## Screening films with (11-20) faces that contain tin by electron affinity

Here we search 11 films with (11-20) faces that contain tin for an electron affinity of 2.96 eV, to within 0.06 eV. Each candidate is calculated in turn with r2SCAN, using VASP. Before these calculations, the crystal structures were relaxed with PBEsol. Here is the band gap for each candidate, taken from earlier calculations.

| candidate | crystal structure | film | band gap (eV) |
|---|---|---|---|
| SiSnC2(11-20) | R3m | 10.0 Å | 0.60 |
| Ge2Sn(11-20) | P-3m1 | 6.3 Å, H-capped | 1.32 |
| Sn2TeS(11-20) | R-3m | 8.5 Å | 0.80 |
| GeSn(11-20) | wurtzite | 8.6 Å, H-capped | 1.45 |
| Ge4SnTe4S(11-20) | R3m | 8.4 Å | 0.80 |
| Si3SnC4(11-20) | P3m1 | 8.0 Å | 0.72 |
| SiGe2Sn(11-20) | R3m | 4.1 Å, H-capped | 2.18 |
| ZnSnN2(11-20) | P3m1 | 3.4 Å | 1.06 |
| GeSn4Te5(11-20) | R-3m | 8.8 Å | 0.52 |
| SiGeSn2(11-20) | R3m | 4.2 Å, H-capped | 1.97 |
| SnC(11-20) | wurtzite | 10.7 Å, H-capped | 2.22 |

The choice is guided by a trend seen earlier for films with (11-20) faces that contain tin: those with a larger band gap tend to have a smaller electron affinity.

We start with Si3SnC4(11-20). Its electron affinity comes out at 4.46 eV.

The result is above the target. Moving to a larger band gap, we try SnC(11-20) (2.22 eV), which gives 2.49 eV.

Joining the last two results with a straight line suggests a band gap near 1.86 eV. Among those left, SiGeSn2(11-20) is nearest with 1.97 eV. It comes out at 3.17 eV.

A linear estimate from the last two results points to a band gap of about 2.05 eV. The closest remaining candidate is SiGe2Sn(11-20) (2.18 eV), which gives 2.94 eV.

This crystal meets the target, so the search is done.